Goal: find which of 10 indium-doped crystals has a substitution energy of 6.24 eV, within 0.30 eV. We calculate the substitution energy one candidate at a time with r2SCAN in the unnamed code. Below, the table gives each candidate with its distance to the site's neighbours from earlier calculations.

```json
[
  {"candidate": "Mg2SiGeO6", "crystal structure": "R3", "defect": "In-doped, cell of 40 atoms", "mean distance to neighbours (Å)": 2.10},
  {"candidate": "Si3GeSn", "crystal structure": "R3m", "defect": "In-doped, cell of 30 atoms", "mean distance to neighbours (Å)": 2.55},
  {"candidate": "AlAgTe2", "crystal structure": "I-42d", "defect": "In-doped, cell of 40 atoms", "mean distance to neighbours (Å)": 2.80},
  {"candidate": "WSiGe", "crystal structure": "C2/m", "defect": "In-doped, cell of 36 atoms", "mean distance to neighbours (Å)": 2.75},
  {"candidate": "CdHgTeSe", "crystal structure": "P3m1", "defect": "In-doped, cell of 36 atoms", "mean distance to neighbours (Å)": 2.76},
  {"candidate": "Cu2AgSn", "crystal structure": "Pmn2_1", "defect": "In-doped, cell of 32 atoms", "mean distance to neighbours (Å)": 2.82},
  {"candidate": "ZrO2", "crystal structure": "P2_1/c", "defect": "In-doped, cell of 48 atoms", "mean distance to neighbours (Å)": 2.22},
  {"candidate": "Mg2SiO4", "crystal structure": "spinel", "defect": "In-doped, cell of 56 atoms", "mean distance to neighbours (Å)": 2.26},
  {"candidate": "MoP", "crystal structure": "WC type", "defect": "In-doped, cell of 36 atoms", "mean distance to neighbours (Å)": 2.60},
  {"candidate": "CaSc2O4", "crystal structure": "Cmcm", "defect": "In-doped, cell of 42 atoms", "mean distance to neighbours (Å)": 2.28}
]
```

The choice follows a trend from earlier results: in indium-doped crystals, the distance to the site's neighbours and substitution energy mostly move in opposite directions, so a larger distance to the site's neighbours points to a lower substitution energy. We begin the search at In-doped ZrO2, which yields 8.22 eV. We need a lower value and turn to In-doped Mg2SiO4, with a larger distance to the site's neighbours of 2.26 Å. It returns 6.23 eV. In-doped Mg2SiO4 meets the target with 6.23 eV. The search ends after two runs.